Our candidates are 13 crystals that contain zinc. The goal is an elastic constant C33 of 129.99 GPa, within 5.00 GPa. Each calculation uses PET-OMat-S in UPET 0.3.1 and covers one crystal. From earlier calculations, each candidate has a known mean nearest-neighbour distance. The table collects them.

| candidate | structure | mean nearest-neighbour distance (Å) |
|---|---|---|
| TiZnIn2N4 | P-6m2 | 2.0709 |
| Li2Zn | P6/mmm | 2.6017 |
| ZnSnAs2 | P3m1 | 2.5503 |
| ZnGeSb2 | I-42d | 2.6715 |
| Zn5SeS4 | R3m | 2.3690 |
| LaVZn2 | P4/mmm | 2.8085 |
| Zn4CdO5 | I-4m2 | 2.0282 |
| Hf2MnZnO6 | R3 | 2.0575 |
| LaZnAuSb2 | P3m1 | 2.8111 |
| Mg6Zn2PN | P4/mmm | 2.4090 |
| LuMgZn3In3 | P-4m2 | 2.9993 |
| La2ZnRh | P4/mmm | 3.1528 |
| ZnAlSbS | R3m | 2.4432 |

We can lean on earlier results for crystals that contain zinc. In those, crystals with a larger mean nearest-neighbour distance mostly had a lower elastic constant C33. The choice follows this trend. The first candidate is LuMgZn3In3. Its elastic constant C33 comes out as 75.67 GPa. That is too low. So next we pick a crystal with a smaller mean nearest-neighbour distance: ZnSnAs2, at 2.5503 Å. It gives 98.36 GPa. Too low. The next candidate should have a smaller mean nearest-neighbour distance. We choose Mg6Zn2PN, whose mean nearest-neighbour distance is 2.4090 Å, and get 107.21 GPa. A straight line through the last two results puts the target at a mean nearest-neighbour distance of about 2.0453 Å. Of the crystals left, Hf2MnZnO6 comes nearest, at 2.0575 Å. It gives 183.04 GPa. The linear estimate from the last two results is a mean nearest-neighbour distance of about 2.3034 Å. Zn5SeS4, at 2.3690 Å, is the nearest one left. Its result is 128.99 GPa. This is the crystal we were looking for.